This section seeks the pressure for which Ti (P6/mmm) attains a Fermi velocity of 2.323 ×10⁵ m/s, allowing a deviation of 0.009 ×10⁵ m/s. The Fermi velocity is calculated with PBEsol using FLEUR. The calculations were performed on crystal structures that had first been relaxed with PBE. Runs were possible at 0, 2, 4 and 8 GPa only, and the discussion below is confined to these settings.

At 0 GPa, the initial calculation yields a value of 2.229 ×10⁵ m/s. An extreme setting was chosen for the first run, and the result falls short of the target. Consequently the search is confined to one side of the range. The next run, at 2 GPa, returns 2.277 ×10⁵ m/s.

The straight line defined by the last two results crosses the target at roughly 3.9 GPa. The run at 4 GPa, the nearest setting, gives 2.322 ×10⁵ m/s. The deviation from the target is within the tolerance. The search is accordingly complete after three runs.